Search among crystals of space group P3m1 that contain sulfur for a crystal with a given band gap

We search 10 crystals of space group P3m1 that contain sulfur for a band gap of 0.82 eV, within 0.05 eV, with one LDA calculation in GPAW 26.7.0 per candidate. Before the calculations, each structure was relaxed with r2SCAN.

The known mean atomic mass of the candidates is as follows:

```
candidate,mean atomic mass (u)
Hg6Te3Se2S,148
Zn6Te3Se2S,80
Cd3HgS4,83
Mg2Cd4Se3S3,69
Zn5CdSe2S4,60
MgZn5Se2S4,53
Mg3HgSe2S2,62
Cd6Te3Se2S,104
Cd5Hg3SeS7,92
Hg4Sn2TeS5,111
```

Previous results for crystals of space group P3m1 that contain sulfur link a higher mean atomic mass mostly to a smaller band gap, and the choice is based on this.

1. Zn5CdSe2S4 comes first and gives 1.19 eV.
2. A higher mean atomic mass should lower the result, so Zn6Te3Se2S (80 u) is calculated next, giving 0.22 eV.
3. A straight line through the last two results puts the target at a mean atomic mass of about 68 u. Of those left, Mg2Cd4Se3S3 (69 u) comes nearest and gives 0.80 eV.

The search therefore ends here, with this crystal as the one sought.